Using GPAW with PBEsol, we calculate the electron affinity of 16 single layers that contain oxygen one at a time until one comes within 0.1 eV of 4.9 eV.

Earlier calculations give the mean nearest-neighbour distance of each candidate, as listed below.

\begin{tabular}{lr}
\hline
candidate & mean nearest-neighbour distance (Å) \\
\hline
ZrO2 & 2.1010 \\
Pb2SO & 2.5817 \\
SnO2 & 2.0956 \\
SnPbO2 & 2.2529 \\
Sn4S3O & 2.3431 \\
Pb4S3O & 2.5689 \\
ZrTe2O8 & 1.8289 \\
BiClO & 2.5501 \\
BiOF & 2.4032 \\
CdMoSO6 & 1.7436 \\
Sb2BrClO2 & 2.4983 \\
ZnTeO4 & 1.8936 \\
In2Hg2O5 & 2.2613 \\
W3MoO8 & 2.0269 \\
GeSnO4 & 1.9631 \\
BiBrO & 2.6001 \\
\hline
\end{tabular}

Earlier work on single layers that contain oxygen suggests a helpful rule for them: where the mean nearest-neighbour distance is larger, the electron affinity is mostly smaller. This guides the choice.

First up is BiClO, which gives 4.6 eV.

With the result below the target, we try Sb2BrClO2, whose mean nearest-neighbour distance of 2.4983 Å is smaller. Its result is 4.9 eV.

That does it. The calculation for Sb2BrClO2 gives 4.9 eV, which meets the target after two runs.